Which of 10 crystals of three elements has a minimum direct gap of 0.91 eV, to within 0.10 eV? We calculate the minimum direct gap for one candidate at a time, using SCAN in VASP 6.6.1. These calculations start from crystal structures that had been relaxed with another method, namely r2SCAN. Before we start, here is the mean atomic mass of each candidate, which is known in advance.

| candidate | mean atomic mass (u) |
|---|---|
| LiGaO2 (Pna2_1) | 27.2 |
| MgTiO3 (R3c) | 24.0 |
| Ag3PSe4 (Pmn2_1) | 83.8 |
| ZrRuN2 (R-3m) | 55.1 |
| Ga2HgS4 (I-4) | 66.9 |
| Si3Ge4Sn (Pmm2) | 61.7 |
| NaHO (P2_1/m) | 13.3 |
| Al6MoO12 (R-3) | 23.7 |
| AlBP2 (P3m1) | 24.9 |
| Ge4Te3Se (C2/m) | 94.0 |

For crystals of three elements, earlier results suggest that the minimum direct gap is mostly smaller where the mean atomic mass is higher. This is our guide in choosing the next candidate.

We start with Ge4Te3Se, whose minimum direct gap comes out as 0.26 eV. Since the value is too low, we look for a lower mean atomic mass. Ag3PSe4 has 83.8 u, and its result is 0.92 eV. That is close enough to the target of 0.91 eV, so the search ends with this crystal.